# Searching films with (100) faces for a crystal of given ionisation energy

The task is to find which of 13 films with (100) faces reaches an ionisation energy of 7.4 eV ±0.1 eV. Candidates are run one by one with PBE in GPAW. All structures had been relaxed with PBEsol before these runs.

Previous calculations provide the band gap for each candidate, listed below.

```
candidate        crystal structure    film  band gap (eV)
SiGeO4(100)                 Pmn2_1   8.3 Å            1.2
In3SbP2(100)                 I-4m2   8.6 Å            0.8
CdSO4(100)                  Pmn2_1   9.8 Å            2.9
Si3GeC2(100)                  Imm2   8.0 Å            0.2
Ta2O5(100)                    Pmmn   5.8 Å            2.1
Ag2Se(100)                    Cmcm   9.2 Å            1.4
AlGaInN3(100)                 P2_1   9.8 Å            1.4
Zn2HgTe2Se(100)               Imm2   4.3 Å            1.7
Ga3SbAs2(100)                I-4m2   8.2 Å            0.7
CaPbH4(100)                 Pmn2_1   7.2 Å            1.1
GaPO4(100)                     I-4   9.9 Å            3.3
ZrHfSe4(100)                 I-4m2  10.5 Å            0.5
Si5Ge4C(100)                  Imm2   3.7 Å            0.7
```

Going by past results for films with (100) faces, those with a larger band gap mostly show a higher ionisation energy, and the candidate is chosen accordingly. CaPbH4(100) goes first and gives an ionisation energy of 4.2 eV. Too low. A larger band gap should help, so the next candidate is GaPO4(100), with a band gap of 3.3 eV. It gives 8.1 eV. Joining the last two results by a straight line, the target falls at a band gap of about 2.9 eV. Next is CdSO4(100), at 2.9 eV: 7.5 eV. So this one matches 7.4 eV, and the search ends here.